Calculations with PET-OMat-S, run in UPET, are used here to find the biaxial strain in its plane that brings the film height of PbO (single layer) to 2.348 Å within 0.005 Å. The search is confined to 0, +0.75, +1.5 and +3 %, as these are the only settings at which runs can be made.

To begin with, a calculation at 0 % yields 2.372 Å.

With the first run at a limit of the range and its value too high, the remaining candidates all lie on one side. Trying +1.5 % next gives 2.321 Å.

Going by a straight line through the last two runs, the target should be near +0.71 %. The nearest setting, +0.75 %, produces 2.347 Å.

That is within the tolerance, so the search ends after three runs.